**Screening crystals of 5 elements for a chosen band gap**

I looked among 11 crystals of 5 elements for a band gap of 2.85 eV, within 0.10 eV. The band gap was calculated for one candidate after another, with rSCAN in GPAW. I had relaxed the crystal structures with r2SCAN before these calculations.

The known mean atomic mass of the candidates is as follows.

```
candidate            mean atomic mass (u)
CsRbPdBr5F (Imm2)                      83
Ga4BiSbAsP (Cm)                        89
Mg2Cd2Te2SeS (Pmm2)                    80
ScAlGaIn3N6 (Cm)                       48
CsRbPdBr5Cl (Imm2)                     84
K2SnBiAsS6 (P3)                        61
KBaTiNbO6 (F-43m)                      41
KBaNbSnO6 (F-43m)                      48
KBaZrNbO6 (F-43m)                      46
ZnCuAgSnS4 (I-4)                       60
KBaHfNbO6 (F-43m)                      54
```

I relied on a trend seen in earlier results for crystals of 5 elements: where the mean atomic mass is higher, the band gap mostly falls. My first calculation was for CsRbPdBr5Cl. The result is 0.74 eV. The result lies below the target, so the next candidate was KBaHfNbO6, with a lower mean atomic mass of 54 u. Its result is 2.86 eV. This is the crystal sought, with a value that matches 2.85 eV within the tolerance.